Aim: find the share of Ti replaced by Ta at which the transverse speed of sound of TiB2 (P6/mmm) reaches 6.074 km/s, within 0.200 km/s. Calculations with PBEsol in VASP 6.6.1 answer this. Calculations can be done at 0, 33.3, 66.7 and 100 % and at no other setting.

Start at 100 %. The run gives 4.134 km/s. Run 1 was at an end of the available range. The value was too low. The search continues on the one remaining side. Setting 33.3 % gives 5.964 km/s. This matches 6.074 km/s within the tolerance. The search stops after two runs.